# Search among crystals that contain fluorine for a given band gap

Target: a band gap of 5.7 eV, within 0.3 eV, among 10 crystals that contain fluorine. Each candidate is calculated in turn with PBE0 in the unnamed code. Known values of the mean atomic mass for the candidates:

```
candidate,structure,mean atomic mass (u)
SiF4,I-43m,20.8
GaF,CsCl type,44.4
BaBrF,P4/nmm,78.7
NaF,rock salt,21.0
ZnF2,rutile,34.5
CaF2,fluorite,26.0
TlF,Pbcm,111.7
CsPbF3,cubic perovskite,79.4
HgF2,fluorite,79.5
SrF2,fluorite,41.9
```

Earlier results for crystals that contain fluorine show that those with a higher mean atomic mass mostly have a smaller band gap, which guides the choice.

SiF4 comes first and gives 11.1 eV. To lower the result, BaBrF is chosen for its higher mean atomic mass of 78.7 u. It gives 6.8 eV. Since the value exceeds the target, HgF2 follows, with a higher mean atomic mass (79.5 u) and a result of 3.6 eV. This is too low, so a crystal with a lower mean atomic mass is next: CsPbF3, at 79.4 u. It gives 4.6 eV. No untried candidate has a mean atomic mass between 78.7 u and 79.4 u, the interval that the results and the search rule give for a target of 5.7 eV. The search therefore stops here. The nearest value was 6.8 eV, for BaBrF.